# Candidates with a given formation energy from crystals that contain molybdenum

Using MACE-MPA-0 in MACE, the formation energy is calculated candidate by candidate until one of the 9 crystals that contain molybdenum comes within 0.02 eV/atom of -0.17 eV/atom.

Each candidate's mean nearest-neighbour distance comes from earlier calculations and is shown in the following table.

```
candidate   structure  mean nearest-neighbour distance (Å)
WMoSi4         P4/nmm                                2.610
W2MoSi6          Fmmm                                2.610
WMo3N2           Imm2                                2.109
TaMo3            R-3m                                2.758
TaMoSi2Ge2     I4_1md                                2.668
Zr3Mo3CN5        P3m1                                2.225
Mo2SbS2        P2_1/m                                2.472
NbCrMo2N4        P2/m                                2.129
Ag6Mo           Fm-3m                                2.896
```

Earlier results for crystals that contain molybdenum show that those with a larger mean nearest-neighbour distance mostly have a higher formation energy. This guides the choice of candidates.

A first calculation for W2MoSi6 yields a formation energy of -0.41 eV/atom. With the result too low, TaMo3 follows, having a larger mean nearest-neighbour distance of 2.758 Å. It gives -0.08 eV/atom. The last two results, joined by a straight line, point to a mean nearest-neighbour distance near 2.718 Å. Next is TaMoSi2Ge2, whose mean nearest-neighbour distance of 2.668 Å is the closest remaining. The result is -0.28 eV/atom. Outcome of the search: no match. From the guiding rule and the results so far, the mean nearest-neighbour distance sought is between 2.668 Å and 2.758 Å. Among the candidates that remain untried, none has a value in this range. Of all the computed crystals, TaMo3 came closest, at -0.08 eV/atom.